Goal: find among 9 crystals of two elements a crystal whose refractive index is 1.946, within 0.060. Each candidate was calculated separately with PBEsol in Quantum ESPRESSO. Before these calculations, all structures had already been relaxed with PBE.

The table below lists the minimum direct gap of each candidate, taken from earlier calculations.

| candidate | minimum direct gap (eV) |
|---|---|
| La2O3 (P-3m1) | 3.88 |
| AlN (wurtzite) | 3.96 |
| PbF2 (fluorite) | 4.46 |
| TiO2 (P6_222) | 3.40 |
| GaP (zinc blende) | 1.51 |
| MgF2 (rutile) | 6.70 |
| Li2S (antifluorite) | 4.02 |
| BeF2 (P3_121) | 8.38 |
| TiO2 (P4_2/mnm) | 1.81 |

Earlier results had shown that, for crystals of two elements, the minimum direct gap and refractive index mostly move in opposite directions, a larger minimum direct gap going with a lower refractive index. This informed the choice.

The first candidate was AlN, and its refractive index came out as 2.147. This was too high, so a crystal with a larger minimum direct gap came next: PbF2, whose minimum direct gap is 4.46 eV. It gave 1.828. A linear estimate gave about 4.28 eV for the minimum direct gap. The closest candidate left was Li2S, with 4.02 eV, and it came out at 1.987. It was within the tolerance, so this crystal was the one sought and the search stopped.